So, for ZrO2 (P4_2/nmc), we're looking for the biaxial strain in the (001) plane where the density comes out at 6.043 g/cm³, within 0.020 g/cm³. Each run is a PBEsol calculation in Quantum ESPRESSO. Our options for the calculation are -2.4, -1.2, 0, +1.2 and +2.4 %. Any answer has to be one of these.

Starting with 0 %, the result is 6.149 g/cm³.

With the value too high, and given that stretching a crystal usually lowers its density, the next setting to try is +1.2 %. It gives 6.033 g/cm³.

Close enough to 6.043 g/cm³, and the search ends after two runs.

To get exactly 6.043 g/cm³, interpolation between the runs suggests about +1.10 %.